We search for the thickness of a film with (001) faces that brings the work function of NbC (rock salt) to 3.63 eV ± 0.01 eV. All runs use PBEsol in VASP. All structures had first been relaxed using PBE. Calculations can be done at 6.7, 9, 11.2 and 13.5 Å only.

At 9 Å, the first run gives 3.70 eV. Too high. A second run at 13.5 Å is needed to see the trend. It gives 3.78 eV.

Wrong direction. The next setting is 6.7 Å, on the other side, which gives 3.63 eV. The target is met within the tolerance, and the search is complete.